### Which pressure gives Ba2N (R-3m) the wanted mean nearest-neighbour distance

To find the pressure at which the mean nearest-neighbour distance of Ba2N (R-3m) is 2.7313 Å, within 0.0020 Å, I ran a series of calculations with PBE in GPAW. Bear in mind that the calculations can be set up at 0, 0.5, 1 and 2 GPa and at no other settings.

My starting point was 0 GPa, and the result there was 2.7776 Å.

Since the value was too high and pressure usually brings the atoms closer together, the sensible next step was 0.5 GPa. It gave 2.7651 Å.

A straight line through the last two runs reaches the target at about 1.85 GPa, and the nearest setting available is 2 GPa, which gave 2.7315 Å.

Since this lies within the tolerance, the search was complete after three runs.